### Targeting a given change in volume per atom within titanium-doped crystals that contain tellurium

Target: a change in volume per atom of 0.59 % within 0.08 %, among 9 titanium-doped crystals that contain tellurium. Each candidate was calculated individually with r2SCAN+rVV10 using the unnamed plane-wave code.

The candidates and their distances to the site's neighbours, as obtained in earlier calculations, are as follows.

\begin{tabular}{lrrr}
\hline
candidate & crystal structure & defect & mean distance to neighbours (Å) \\
\hline
Mo3Te4 & R-3 & Ti-doped, cell of 28 atoms & 2.86 \\
MoTe2 & P6\_3/mmc & Ti-doped, cell of 24 atoms & 2.72 \\
Mg2AlAgTe4 & I-42m & Ti-doped, cell of 40 atoms & 2.69 \\
MgTe & wurtzite & Ti-doped, cell of 48 atoms & 2.80 \\
GeBi2Te4 & R-3m & Ti-doped, cell of 28 atoms & 2.89 \\
Ge2Sb2Te5 & P-3m1 & Ti-doped, cell of 36 atoms & 2.82 \\
PbTe & rock salt & Ti-doped, cell of 32 atoms & 3.03 \\
GaInTe2 & I4/mcm & Ti-doped, cell of 32 atoms & 2.63 \\
GeSb4Te6S & P-3m1 & Ti-doped, cell of 48 atoms & 2.87 \\
\hline
\end{tabular}

Earlier results for titanium-doped crystals that contain tellurium show that those with a larger distance to the site's neighbours mostly have a smaller change in volume per atom. This trend guided the choice of candidates. The calculation for Ti-doped GeSb4Te6S, taken first, yields -0.49 %. The value lies below the target. Ti-doped MoTe2, whose distance to the site's neighbours is smaller at 2.72 Å, was calculated next and gives 0.59 %. With this result within the tolerance, the search is complete. It required two runs.